Using Quantum ESPRESSO with PBEsol, runs at several settings were made to find the pressure at which the Young's modulus of Au (fcc) is 79 GPa, within 1 GPa. Only the settings 0, 1.5, 3, 4.5 and 6 GPa were available for the runs.

The first run, at 0 GPa, gives 71 GPa.

A value below the target was obtained in the first run, which used a setting at one end of the range. The search is therefore continued on the one remaining side, with 1.5 GPa. The result is 75 GPa.

According to a straight line through the last two points, the target lies at about 3.0 GPa. The nearest setting that can be used is 3 GPa, which gives 79 GPa.

That is within the tolerance, so this run concluded the search.

For reference, every run from this search is collected in the following table, in the order they were made.

```
pressure (GPa)  Young's modulus (GPa)
0                                  71
1.5                                75
3                                  79
```